Which of 8 crystals of space group R-3m that contain oxygen has a refractive index of 2.33, within 0.02? To find out, the refractive index was calculated for one candidate after another with r2SCAN+D3(BJ)-ATM in the unnamed code. For each of the candidates, the minimum direct gap is known from previous calculations. These values are given below.

| candidate | minimum direct gap (eV) |
|---|---|
| GaCuO2 | 2.2 |
| YAgO2 | 3.5 |
| YCuO2 | 3.0 |
| AlGaCu2O4 | 2.7 |
| AlGaAu2O4 | 2.2 |
| YAuO2 | 3.0 |
| Ba2CuO2F | 2.5 |
| NaYO2 | 5.3 |

Previous results indicate that, for crystals of space group R-3m that contain oxygen, those with a larger minimum direct gap tend to have a lower refractive index. I used this to select the candidates.

I began with YAuO2, which gives 2.27. As this is too low, a crystal with a smaller minimum direct gap was needed, and AlGaCu2O4, at 2.7 eV, gives 2.32. As this falls within the tolerance, this crystal is the one sought, and no further crystals were examined.